Among 9 crystals with the fluorite structure, the workflow seeks one with a mean nearest-neighbour distance within 0.030 Å of 2.970 Å, calculating the mean nearest-neighbour distance with PET-OMat-S in UPET 0.3.1 for one candidate at a time.

The mean atomic mass is available for all candidates beforehand:

```json
[
  {"candidate": "AgSn2", "mean atomic mass (u)": 115.10},
  {"candidate": "CrSi2", "mean atomic mass (u)": 36.06},
  {"candidate": "ZnF2", "mean atomic mass (u)": 34.46},
  {"candidate": "TiSi2", "mean atomic mass (u)": 34.68},
  {"candidate": "AuSb2", "mean atomic mass (u)": 146.83},
  {"candidate": "MoO2", "mean atomic mass (u)": 42.65},
  {"candidate": "TiBr2", "mean atomic mass (u)": 69.22},
  {"candidate": "TaAl2", "mean atomic mass (u)": 78.30},
  {"candidate": "TiS2", "mean atomic mass (u)": 37.33}
]
```

In earlier results on crystals with the fluorite structure, mean atomic masses and mean nearest-neighbour distances mostly rise together, a higher mean atomic mass going with a larger mean nearest-neighbour distance. The search relies on this.

Run 1: CrSi2, giving 2.438 Å. To raise the result, TaAl2 is tried, with a higher mean atomic mass of 78.30 u. It gives 2.718 Å. From a straight line through the last two runs, the target lies near a mean atomic mass of 116.32 u. AgSn2 (115.10 u) is nearest among the rest and gives 2.941 Å. This crystal is the one sought, and the search ends.